The biaxial strain in the (110) plane is sought at which Si (diamond) has a volume per atom of 19.86 Å³ within 0.05 Å³. Each run is a PBEsol calculation in VASP 6.6.1. Settings other than -1.6, -0.8, 0, +0.8 and +1.6 % are not available.

At 0 %, the first result is 20.07 Å³.
With the value too high and given that stretching a crystal usually gives it more volume, the next run uses −1.6 %. It gives 19.61 Å³.
By a straight line through the last two results, the target lies at about −0.73 %. Run at the nearest setting, −0.8 %: 19.84 Å³.
This meets the target within the tolerance, and no further runs are needed.